# Finding the biaxial strain in the (100) plane at which Ge2Bi2Te5 (Cm) reaches a target density

At which biaxial strain in the (100) plane does the density of Ge2Bi2Te5 (Cm) reach 7.035 g/cm³, within 0.020 g/cm³? This question is answered by calculations with PBEsol in CP2K 2026.2. Calculations can be carried out only at the following settings: -2, -1, 0, +1 and +2 %.

Starting at 0 %, the value comes out as 6.813 g/cm³. It is known that stretching a crystal usually lowers its density. With the present value too low, the search therefore continues with -2 %, and the result is 7.033 g/cm³. This agrees with the target of 7.035 g/cm³ within the tolerance, which concludes the search after two runs.